Which of 13 crystals that contain molybdenum has a mean nearest-neighbour distance of 2.1311 Å, within 0.0300 Å? To answer this, the mean nearest-neighbour distance is calculated for one candidate at a time with RPBE in SIESTA.

The table below gives the known mean atomic mass of each candidate.

\begin{tabular}{lrr}
\hline
candidate & structure & mean atomic mass (u) \\
\hline
ReMo3 & Pm-3n & 118.5 \\
CrMoN2 & Pmm2 & 44.0 \\
WMo3O8 & Cmmm & 50.0 \\
WMoN2 & Pmm2 & 77.0 \\
TaMoN2 & P6\_3/mmc & 76.2 \\
W2MoO9 & P-3m1 & 50.6 \\
TiMoSi & P-62m & 57.3 \\
NbMoN2 & P4/mmm & 54.2 \\
WMo & R-3m & 139.9 \\
TiMoN2 & P-3m1 & 43.0 \\
NbMo7 & C2/m & 95.6 \\
ZrW2Mo & P2/m & 138.7 \\
Al3Mo & I4/mmm & 44.2 \\
\hline
\end{tabular}

For crystals that contain molybdenum, previous results indicate that the mean atomic mass and the mean nearest-neighbour distance tend to rise together, a higher mean atomic mass mostly accompanying a larger mean nearest-neighbour distance. The next candidate is chosen with this in mind.

First, NbMo7 is calculated, giving a mean nearest-neighbour distance of 2.7569 Å. This is too high, so the next candidate has a lower mean atomic mass: TiMoN2, with 43.0 u. It gives 2.1589 Å. This is the crystal sought, as its value is close enough to 2.1311 Å.